At what pressure does the maximum atomic spin moment of FeNiB (Ima2) reach 1.69 μB, within 0.01 μB? To be settled by PBE calculations in FLEUR. Before these runs the structures were relaxed with a different method, PBEsol. Only 0, 4, 8 and 16 GPa can be run, and nothing else is available.

First run at 0 GPa: 1.90 μB. An end setting was used first and its value is too high. Only one side is left to search, and 4 GPa comes next, with 1.84 μB. From a linear estimate the target lies at about 14.0 GPa. The run at 16 GPa, as near as is available, gives 1.69 μB. This is close enough to 1.69 μB, so the search ends here, after three runs.

Summary of the runs above, earliest first.

<table>
<tr><th>pressure (GPa)</th><th>max. spin moment of an atom (μB)</th></tr>
<tr><td>0</td><td>1.90</td></tr>
<tr><td>4</td><td>1.84</td></tr>
<tr><td>16</td><td>1.69</td></tr>
</table>